Screening crystals that contain tellurium for a given density of states near the Fermi level

This search runs through 14 crystals that contain tellurium one at a time, calculating the density of states near the Fermi level with LDA in GPAW 26.7.0 with local orbitals, until one gives 0.651 states/eV per atom within 0.020 states/eV per atom. The geometries had been relaxed with rev-vdW-DF2 before the present calculations.

The mean atomic mass of every candidate is already known and is listed below.

| candidate | mean atomic mass (u) |
|---|---|
| HfVTe2S2 (P2/m) | 91.5 |
| ScGaGe2Te5 (P3m1) | 99.8 |
| SnTeS (P3m1) | 92.8 |
| Cd4Te2SeS (Pm) | 102.0 |
| MoSn2Te6 (C2/m) | 122.1 |
| FeCoTeSe (Pmm2) | 80.3 |
| BeGeTeSe (P-6m2) | 72.1 |
| ReTe2 (P6_3/mmc) | 147.1 |
| NbReTe4 (P3m1) | 131.6 |
| GaGe2SbTe5 (P3m1) | 108.3 |
| PtMoTe4 (P2/m) | 133.6 |
| PtTeS (P3m1) | 118.2 |
| MoSnTe4 (P-3m1) | 120.8 |
| CdSnTeSe (R3m) | 109.4 |

The choice of the next candidate follows a trend from earlier results for crystals that contain tellurium: where the mean atomic mass is higher, the density of states near the Fermi level is mostly higher as well.

The calculation for BeGeTeSe comes first and yields 0.197 states/eV per atom.

Too low. A crystal with a higher mean atomic mass is chosen, GaGe2SbTe5 (108.3 u), and gives 0.280 states/eV per atom.

The value is too low. The candidate ReTe2 has a higher mean atomic mass, 147.1 u, and its result is 0.869 states/eV per atom.

A straight line through the two latest results gives a mean atomic mass of about 132.7 u. PtMoTe4 comes nearest with 133.6 u, and its result is 0.665 states/eV per atom.

This matches 0.651 states/eV per atom within the tolerance. The search ends here.